The question was at which share of N replaced by C the lattice parameter b of YSc3Al2N6 (Cm) comes to 3.471 Å, within 0.001 Å. We answered it with MACE-MPA-0 calculations in MACE. The calculations are limited to 0, 5.56, 8.33 and 16.67 %.

The initial run at 16.67 % resulted in 3.497 Å. The search began at an extreme setting. That run gave a value above the target. All remaining candidates therefore lie on one side. The next run, at 8.33 %, gives 3.476 Å.

A linear estimate from the last two runs places the target near 6.3 %. We used the nearest available setting, 5.56 %, and obtained 3.471 Å. This meets the tolerance. In total, the search required three runs.

The runs described in this section are listed below in the order of execution.

```
share replaced (%)	b (Å)
16.67	3.497
8.33	3.476
5.56	3.471
```